Our aim was to locate the pressure at which LiInCuS3 (Imm2) has a lattice parameter c of 13.996 Å, allowing a deviation of 0.020 Å, and we did this through a series of PBE calculations in GPAW. Our runs are restricted to 0, 1.5, 3, 4.5 and 6 GPa, which means any answer must come from among these points.

Our starting point was 0 GPa, where the calculation gave 14.239 Å.

Since pressure usually shortens the lattice parameters, and the value found so far was too high, the search shifted to 1.5 GPa, where the result was 14.151 Å.

Drawing a straight line through the two most recent results puts the target near 4.1 GPa. We therefore chose 4.5 GPa, which is as close as the settings allow, and found 13.984 Å.

That is close enough to the target of 13.996 Å, and no further runs were needed.